For TiSn2Se4S2 (P3m1), the strain along [11-20] under uniaxial stress was sought at which the transverse strain equals -0.28 % to within 0.05 %, using GPAW 26.7.0 with PBE+D3(BJ). Of all conceivable settings, runs are possible only at -2, -1, +1 and +2 %.

An initial calculation at -2 % resulted in 0.51 %. Because a crystal that is stretched in one direction usually shrinks across it, a result that is too high indicates on which side the next setting lies. +1 % was therefore run, giving -0.27 %. The target of -0.28 % is thereby met within the tolerance, and the search was stopped.